Tuning the volume per atom of Nb4N5 (I4/m) by biaxial strain in the (100) plane

The workflow varies the biaxial strain in the (100) plane for Nb4N5 (I4/m). It stops when the calculated volume per atom is within 0.03 Å³ of 10.98 Å³. All runs use PET-MAD-S 1.6 in UPET 0.3.1. Calculations are restricted to the settings -4.5, -3, -1.5 and 0 %.

Run one uses 0 %. It yields 11.22 Å³.

The value so far is too high. Since stretching a crystal usually gives it more volume, the next setting is taken from the side this points to. That setting is -3 %. It gives 10.80 Å³.

A straight line through the last two runs reaches the target at about -1.7 %. The nearest available setting is -1.5 %. The run at -1.5 % gives 11.00 Å³.

The result matches the target of 10.98 Å³ within the tolerance. No further runs are needed.